Our question concerns CsCdCl3 (cubic perovskite): for which share of Cl replaced by Br is its mean nearest-neighbour distance equal to 2.84 Å, within a tolerance of 0.01 Å? We answer it by calculation, using GPAW with PBEsol. The calculations can be carried out only at the following settings: 0, 33.3, 66.7, 83.3 and 100 %.

At 100 %, the calculated value is 2.97 Å. Since the first run sat at the edge of the available settings and its value was too high, the remaining settings all lie on one side. Of these, 66.7 % is tried next and gives 2.89 Å. The last two runs define a straight line, which crosses the target at approximately 46 %. At the nearest available setting, 33.3 %, we obtain 2.85 Å. This is within the tolerance of the target, so the search ends here after three runs.